The aim is to find a crystal among 13 crystals that contain titanium whose volume per atom is 13.141 Å³, accurate to 0.500 Å³. Candidates are run one at a time with SevenNet-l3i5 in SevenNet.

The following table lists the candidates together with their mean atomic mass, known beforehand.

\begin{tabular}{lrr}
\hline
candidate & structure & mean atomic mass (u) \\
\hline
ZrTiSe4 & P-4m2 & 75.83 \\
BaTi3O6 & R32 & 37.69 \\
Hf3TiB4 & Cmmm & 78.32 \\
Sr2TiSnO6 & P4/mbm & 43.78 \\
BaTiSe3 & P3m1 & 84.42 \\
TiRuCN & P4/mmm & 43.74 \\
TiNb4N5 & I4/mmm & 48.95 \\
Hf2TiPb3O9 & P4/mmm & 78.03 \\
HfTiNb3Ru5 & Pm & 101.04 \\
Ti2MnCdO6 & R-3 & 35.91 \\
ZrTi3N4 & R-3m & 36.36 \\
TiPd4Ge & P-6m2 & 91.03 \\
ZrTi3Si4 & P2\_1/m & 43.40 \\
\hline
\end{tabular}

In earlier work on crystals that contain titanium, the volume per atom has generally been larger where the mean atomic mass is higher, so we pick candidates with that in mind.

1. For HfTiNb3Ru5, the first candidate, the calculated volume per atom is 16.042 Å³.
2. Since the value is too high, a crystal with a lower mean atomic mass comes next. That is TiPd4Ge, at 91.03 u, and it yields 15.352 Å³.
3. Too high, then, so we look for a lower mean atomic mass and pick Hf3TiB4 (78.32 u). The result is 13.485 Å³.

The result meets the target of 13.141 Å³, so this is the crystal we wanted.